Search over pressure for a target lattice parameter c in NiH2O2 (P-3m1)

For NiH2O2 (P-3m1), the pressure is adjusted until the lattice parameter c comes to 4.3770 Å, within 0.0080 Å. The lattice parameter c is calculated with rev-vdW-DF2 in VASP. Runs are available only at 0, 0.5, 1 and 2 GPa.

The first run, at 0 GPa, gives 4.4449 Å. So far the result is too high. Because pressure usually shortens the lattice parameters, the search moved to 0.5 GPa. That run gave 4.4180 Å. From a straight line through the last two runs, the target lies at about 1.26 GPa. At 1 GPa, the nearest setting, the result is 4.3941 Å. The last step went the right way but not far enough. The next run is at 2 GPa. It gives 4.3540 Å. The settings 1 GPa and 2 GPa are neighbours. The target of 4.3770 Å lies between their results. Neither result is within the tolerance. The closer one is 1 GPa, with 4.3941 Å. A straight line between the two results reaches the target at about 1.43 GPa.